## Required pressure for a given band gap of KLaHf2O6 (Fm-3m)

Goal: find the pressure that brings the band gap of KLaHf2O6 (Fm-3m) to 4.967 eV within 0.007 eV, using HSE06@PBE calculations in GPAW 26.7.0. I did not relax the structures in this step. They had been relaxed with r2SCAN beforehand. Runs are available only at 0, 3, 6, 9 and 12 GPa.

The first run, at 0 GPa, gives 4.931 eV.

I began at one end of the available settings. The value was too low, so the only settings left to try were on one side, and I continued with 3 GPa. It gave 4.966 eV.

This value is acceptable, and I stopped the search.